**Crystals that contain aluminium: locating a target volume per atom**

Problem: find one of 15 crystals that contain aluminium with a volume per atom of 9.2 Å³, allowing 0.7 Å³. Calculations use PBE in GPAW 26.7.0, one candidate at a time. The table lists the known mean atomic mass of every candidate.

```
candidate    structure  mean atomic mass (u)
AlInSbAs          Pmm2                 84.62
Sr2NbAlO6       P4/mmm                 39.11
AlInCu2O4        P-3m1                 41.61
AlB2N3             R32                 15.10
NaAlGe          P4/nmm                 40.87
Al3GaB2As6          Cm                 51.82
AlGaO3             R-3                 28.94
Sc2AlIn5        I4/mmm                 86.37
Ta2AlCu           Pmmm                113.11
Al3InP4          P-43m                 39.96
AlInBi2           Pmmm                139.94
AlBiO3             R3m                 56.79
Ta3Nb3Al4         Amm2                 92.95
AlIn2As3         I-4m2                 80.23
AlGa4Sb3As2       Imm2                 82.10
```

The choice is guided by a trend seen in earlier results for crystals that contain aluminium: a higher mean atomic mass mostly comes with a larger volume per atom. For Sc2AlIn5, the first candidate, the calculation gives 22.1 Å³. The result exceeds the target. We therefore choose AlB2N3, whose mean atomic mass is lower (15.10 u), and obtain 9.9 Å³. The result for AlB2N3, 9.9 Å³, satisfies the condition. The search ends after two runs.